For MgCuSb (half-Heusler), we searched for the thickness of a film with (110) faces at which the mean nearest-neighbour distance equals 2.6157 Å to within 0.0030 Å, using PBEsol as implemented in VASP. The setting can take only the values 4.4, 6.5, 8.7 and 10.9 Å, and no other values were available for the calculations.

We started at 8.7 Å, which gives 2.6064 Å. Because the value is too low and one run gives no direction, we made a second run at 10.9 Å. This yields 2.6146 Å. This is within the tolerance of the target, and the search ends here.